For NiSi2 (fluorite), find the share of Si replaced by Ge that gives a Debye temperature of 358.44 K, within 6.00 K. Method PET-OMAD-S, program UPET. Settings other than 0, 37.5, 50, 75 and 100 % cannot be run.

Beginning at 0 %: 453.25 K.
Too high at the first run, which used the outermost setting. The next run therefore uses 50 % and gives 347.18 K.
Target between 0 % and 50 %, so a run at 37.5 %: 361.33 K.
This is within tolerance, and the search ends after three runs.
For exactly 358.44 K, interpolation between runs gives about 40.1 %.

The runs described above are listed below in the order they were made.

```
share replaced (%),elastic Debye temperature (K)
0,453.25
50,347.18
37.5,361.33
```